Calculations with PBE in GPAW were used to find the pressure that brought the volume per atom of InCuO2 (P4mm) to 13.350 Å³, within 0.100 Å³. Settings available for the runs: 0, 4, 8, 12 and 16 GPa. Nothing in between could be run.

A first calculation at 4 GPa gave 12.165 Å³.

Result too low. Because pressure lowers the volume per atom, the search moved to 0 GPa, which returned 13.370 Å³.

The run at 0 GPa gave 13.370 Å³, which met the target of 13.350 Å³. This took two runs.